Which shear strain ε_xy gives BAs (zinc blende) a band gap of 1.25 eV, within 0.02 eV? Calculations with r2SCAN, carried out in the unnamed plane-wave code, settle this. Calculations are available only at 0, +0.29, +0.57, +0.86, +1.14, +1.43, +1.71 and +2 %.

The initial run is made at +0.57 % and gives 1.32 eV. This value is too high. One run does not show which way to move, so a second run is made at +0.86 %. It gives 1.28 eV.

The last two runs define a straight line that meets the target at roughly +1.08 %. The setting +1.14 % lies closest to this. It gives 1.24 eV. This meets the target of 1.25 eV within the tolerance. Three runs were needed in total.

The following table summarizes every run in chronological order.

| strain (%) | band gap (eV) |
|---|---|
| 0.57 | 1.32 |
| 0.86 | 1.28 |
| 1.14 | 1.24 |